### Finding the pressure that gives LiI (rock salt) a chosen longitudinal speed of sound

We want the longitudinal speed of sound of LiI (rock salt) to equal 3.409 km/s, within 0.040 km/s. The setting we vary is the pressure. Each run is a PBEsol calculation in Quantum ESPRESSO. Keep in mind that only a few settings are available. They are 0, 1.5, 3 and 6 GPa.

At 3 GPa, the first calculation yields 3.654 km/s. The result is above the target. We do not yet know the direction to move. We try 6 GPa and get 4.023 km/s. Draw a straight line through the last two runs. It reaches the target at about 1.0 GPa. The nearest available setting is 1.5 GPa, which gives 3.424 km/s. We have hit the target within the tolerance. The search is over.